Here the task was to find, among 12 crystals that contain titanium, a crystal with a maximum zone-centre phonon frequency without LO shift of 274.18 cm⁻¹ (tolerance 20.00 cm⁻¹). We worked through them one by one with PBEsol calculations in CP2K.

The table below gave the mean atomic mass of each candidate, known before the search started.

| candidate | structure | mean atomic mass (u) |
|---|---|---|
| Ca2TiRuO6 | I4/m | 33 |
| Ti3WPb3O12 | R3 | 60 |
| TiSn | NiAs type | 83 |
| Ti3SnTe8 | P-4 | 107 |
| TiAl6W | P4/mmm | 49 |
| TiWC2 | Pmm2 | 64 |
| TiPdGe | half-Heusler | 76 |
| Ti8Ge7C | F-43m | 56 |
| TiRuSb2O6 | C2/m | 49 |
| TiSi2 | fluorite | 35 |
| Li2TiAl | Heusler | 22 |
| TiH2 | fluorite | 17 |

Earlier work on crystals that contain titanium had shown that a higher mean atomic mass mostly meant a lower maximum zone-centre phonon frequency without LO shift, so we chose accordingly. Our first calculation was for TiH2 and gave a maximum zone-centre phonon frequency without LO shift of 1316.18 cm⁻¹. The value was too high. Next came Ti3SnTe8, a crystal with a higher mean atomic mass (107 u), and it gave 273.05 cm⁻¹. So this crystal was the one, and the search ended.